Searching among crystals that contain lanthanum for a wanted formation energy

I tried to identify which of 8 crystals that contain lanthanum has a formation energy matching −2.453 eV/atom within 0.080 eV/atom. For this I ran LDA calculations in the unnamed code, one candidate at a time.

I started from earlier calculations of the volume per atom, which I collected for all candidates in this table:

```
candidate            volume per atom (Å³)
La2GaNi8Cu (P-6m2)                   13.7
La2CoRuO6 (Fm-3m)                    11.3
La3Sn7 (Cmmm)                        26.7
LaY4N5 (R-3m)                        14.7
La2MnCoO6 (Fm-3m)                    10.6
La2TiMnO6 (Fm-3m)                    11.0
La2Ti3AuSi4 (P-4m2)                  18.7
LaFeAsS (P4/nmm)                     18.6
```

Among crystals that contain lanthanum, a larger volume per atom mostly goes with a higher formation energy, according to earlier results. This helped me decide which candidate to try.

1. For LaFeAsS, the first candidate, I got a formation energy of −1.098 eV/atom.
2. Since the result was above the target, I moved to a smaller volume per atom and tried La2CoRuO6 (11.3 Å³), which gave −2.442 eV/atom.

This crystal is the one I was looking for, so the search ended there.